Among 10 crystals of four elements, a minimum direct gap of 1.828 eV (tolerance 0.060 eV) is sought. Each candidate is calculated in turn with WC using SIESTA.

Previously calculated volume per atom for each candidate:

| candidate | volume per atom (Å³) |
|---|---|
| ZnCdTeSe (P3m1) | 28.561 |
| Sr2ZrPbO6 (P4/mmm) | 14.768 |
| NaLiCu2Te2 (P-3m1) | 20.649 |
| ScAlCu2O4 (P-3m1) | 11.312 |
| ZrTiSn2O6 (P4/mmm) | 13.108 |
| MgZnSeS (P3m1) | 23.103 |
| Li2TaNbO6 (C2) | 11.919 |
| HfTiCd2O6 (R3) | 12.389 |
| ZnPbSeS (R3m) | 26.813 |
| ScZnInO4 (R3m) | 12.635 |

In earlier results for crystals of four elements, the minimum direct gap is mostly smaller when the volume per atom is larger. This is used to choose the next candidate. First calculated: NaLiCu2Te2, at 0.987 eV. To bring the value up, ZrTiSn2O6 is taken next, with a smaller volume per atom of 13.108 Å³. It gives 1.155 eV. The value is below the target, so Li2TaNbO6 comes next. Its volume per atom, 11.919 Å³, is smaller, and its result is 3.694 eV. A straight line through the last two results puts the target at a volume per atom of about 12.793 Å³. Of the remaining candidates, ScZnInO4 comes nearest, with 12.635 Å³. It gives 1.828 eV. The target of 1.828 eV is met by ScZnInO4, at 1.828 eV, after four runs.